Identification of a crystal with a specified elastic constant C33 among crystals that contain nickel

From a set of 11 crystals that contain nickel, a crystal with an elastic constant C33 of 371.2 GPa, allowing a deviation of 8.0 GPa, is to be found. Each candidate is calculated individually in MACE 0.3.16 at the MACE-MPA-0 level. Earlier calculations provide the volume per atom for each candidate. These values are collected below.

```
candidate             volume per atom (Å³)
Ni8CN (P4/mmm)                        10.1
Ni3Ag3Sn2 (P-6m2)                     16.1
Y2Fe2Ni6CuPt (P-6m2)                  14.6
Fe6CoNi5 (P4/mmm)                     11.4
NiPtRu6 (P-6m2)                       13.7
In2Ni3Au (P6/mmm)                     17.2
Fe5Co2Ni3 (P4/mmm)                    11.5
Fe2Co3Ni (P3m1)                       11.4
In4NiCu (I422)                        19.4
Ta2Al3Ni (R-3m)                       14.8
Ni7Si2Ge2 (P3m1)                      12.1
```

Candidates are selected using a trend found in earlier results for crystals that contain nickel: those with a larger volume per atom mostly have a lower elastic constant C33.

1. The calculation of In4NiCu is carried out first and gives 89.3 GPa.
2. The last result falls short of the target. A candidate with a smaller volume per atom is therefore calculated: Ni7Si2Ge2 (12.1 Å³), which yields 243.7 GPa.
3. This result is below the target, so a crystal with a smaller volume per atom is taken next: Fe6CoNi5, whose volume per atom is 11.4 Å³. It gives 273.4 GPa.
4. A smaller volume per atom is sought in the next candidate because the last result lies below the target. This leads to Ni8CN, with 10.1 Å³, which gives 373.0 GPa.

The target is thereby met within the tolerance, and this crystal is taken as the one looked for.